Which of these 10 films with (110) faces has an ionisation energy of 2.5 eV, within 0.1 eV? The ionisation energy is calculated with r2SCAN+D4 in VASP 6.6.1, one candidate at a time. Each crystal structure had first been relaxed with r2SCAN, and these calculations build on that.

The band gap of each candidate comes from earlier calculations and is collected in the following table.

```
candidate     crystal structure    film  band gap (eV)
Ca2AuN(110)                Cmcm   6.8 Å            0.3
RbBr(110)             rock salt  12.4 Å            4.4
ZnS(110)            zinc blende  11.4 Å            2.9
HgCdTe2(110)             Pmc2_1  11.9 Å            1.1
LaSO(110)                  Cmce  10.7 Å            2.2
Li2SiO3(110)             Cmc2_1   4.6 Å            4.7
KCl(110)              CsCl type   7.9 Å            5.0
SiO2(110)                rutile  14.8 Å            4.7
MgO(110)              rock salt  19.3 Å            2.7
NaHS(110)                P2_1/m   8.7 Å            3.9
```

As a guide, earlier results show that films with (110) faces with a larger band gap mostly have a higher ionisation energy.

The first candidate is MgO(110), and its ionisation energy comes out as 4.8 eV. Too high. Moving to a smaller band gap, the next choice is Ca2AuN(110) (0.3 eV), which yields 2.5 eV. That is close enough to 2.5 eV, which makes this the crystal the search was after.